Finding the strain along [100] under uniaxial stress that gives Ge2TeSe (Pmc2_1) a desired minimum direct gap

To find out which strain along [100] under uniaxial stress gives Ge2TeSe (Pmc2_1) a minimum direct gap of 0.574 eV, within 0.010 eV, we carry out a series of rev-vdW-DF2 calculations in VASP 6.6.1. Calculations are available only at the following settings: -3.6, -2.4, -1.2 and 0 %.

Starting at 0 %, the result is 0.429 eV. The opening run was placed at the edge of the range of settings. Its result fell short of the target, which leaves only the settings on one side to explore. Moving to −2.4 % gives 0.576 eV. That is close enough to the target of 0.574 eV, and the search stops. For reference, an interpolation between the runs gives about −2.37 % for exactly 0.574 eV.